We search 12 crystals of space group Imm2 for a maximum zone-centre phonon frequency without LO shift of 392.37 cm⁻¹, within 20.00 cm⁻¹. Candidates are calculated one by one with MACE-MPA-0 in MACE 0.3.16.

The table below shows the volume per atom of each candidate, as found in earlier calculations.

| candidate | volume per atom (Å³) |
|---|---|
| TiMo3N2 | 12.1 |
| In3Sb2As | 33.9 |
| HfTi2TaO8 | 11.6 |
| TiNbVN3 | 9.7 |
| HfTiMoO6 | 10.4 |
| VCrP2 | 12.7 |
| VW3Si4Ge4 | 14.2 |
| Ga2In3AsN4 | 16.1 |
| CdHg2S3 | 26.9 |
| ZnCdSn2O4 | 19.3 |
| TiNbP2 | 15.3 |
| Al3Ga2As4P | 22.9 |

For crystals of space group Imm2, earlier results show that a larger volume per atom mostly goes with a lower maximum zone-centre phonon frequency without LO shift. This guides the choice.

First comes In3Sb2As, with a result of 197.84 cm⁻¹. That is too low. So we take a crystal with a smaller volume per atom: CdHg2S3, at 26.9 Å³. It gives 253.59 cm⁻¹. The value is too low. Next comes ZnCdSn2O4, whose volume per atom is smaller, at 19.3 Å³. It gives 515.99 cm⁻¹. The last two results, joined by a straight line, point to a volume per atom of about 22.9 Å³. Nearest among the remaining crystals is Al3Ga2As4P, with 22.9 Å³. Its result is 389.82 cm⁻¹. This is the crystal we looked for.